Target: an effective electron mass of 0.48 mₑ, within 0.01 mₑ. Candidates: 10 crystals that contain cadmium. Method: LDA in Quantum ESPRESSO 7.5, one candidate per run. Structures come from a prior relaxation with PBEsol.

From earlier calculations, the candidates have the following minimum direct gaps:

```
candidate           minimum direct gap (eV)
Zr2CdHgS6 (R32)                        1.09
MgCdSe2 (P3m1)                         1.14
CdTe (zinc blende)                     0.49
CdSnSe2 (R3m)                          0.67
CdS (P6_3mc)                           0.85
Be2CdN2 (P-3m1)                        1.64
ZnCd3S4 (P-43m)                        1.04
SrCdF4 (P4/mmm)                        3.98
ZnCd3Te4 (P-43m)                       0.60
MgZn2Cd3S6 (P3m1)                      1.22
```

Earlier results for crystals that contain cadmium show that a larger minimum direct gap mostly goes with a larger effective electron mass. This guides the choice.

The first candidate is CdSnSe2, with an effective electron mass of 0.13 mₑ.

Since the result lies below the target, Be2CdN2 comes next, with a larger minimum direct gap of 1.64 eV. Its value is 0.24 mₑ.

The last two results, joined by a straight line, place the target at a minimum direct gap of about 3.76 eV. SrCdF4, at 3.98 eV, is nearest and gives 0.48 mₑ.

This crystal fits the target, and no further candidates are needed.